**Choosing the share of Na replaced by Ag that gives NaAlO2 (R-3m) a wanted volume per atom**

Here the task is to find which share of Na replaced by Ag gives NaAlO2 (R-3m) a volume per atom of 9.93 Å³, within 0.06 Å³, and r2SCAN+D4 calculations in the unnamed code do the work. What we have to work with is a fixed set of settings, namely 0, 33.3, 66.7 and 100 %.

We start at 0 %, which gives 9.31 Å³. An extreme setting was tried first, and its value is too low. The search therefore moves to the remaining side, starting with 33.3 %, which yields 9.76 Å³. That moved the right way but not far enough, so we go further, to 66.7 %, and get 10.08 Å³. Neither neighbouring setting does the job. The result for 33.3 % and the one for 66.7 % bracket the target of 9.93 Å³, but both are outside the tolerance, so the search stops without a match. The nearer one is 66.7 %, at 10.08 Å³, and interpolating linearly between them puts the target at about 51 %.